Worked exercise: setting the minimum direct gap of HgTe (wurtzite) through the thickness of a film with (10-10) faces

Task: find the thickness of a film with (10-10) faces that gave HgTe (wurtzite) a minimum direct gap of 0.63 eV, to within 0.04 eV. The calculations were done with r2SCAN in VASP. Calculations were limited to the settings 4, 8, 12 and 15.9 Å.

We began at 8 Å and obtained 0.96 eV.

Too high, but one run alone did not reveal which way to move. A run at 4 Å followed and gave 1.16 eV.

The result had moved away from the target, so 12 Å, on the opposite side, was tried next, with 0.62 eV as the result.

With the result inside the tolerance around the target of 0.63 eV, the search finished after three runs.

The runs, in the order in which they were made, were as follows.

| thickness (Å) | minimum direct gap (eV) |
|---|---|
| 8 | 0.96 |
| 4 | 1.16 |
| 12 | 0.62 |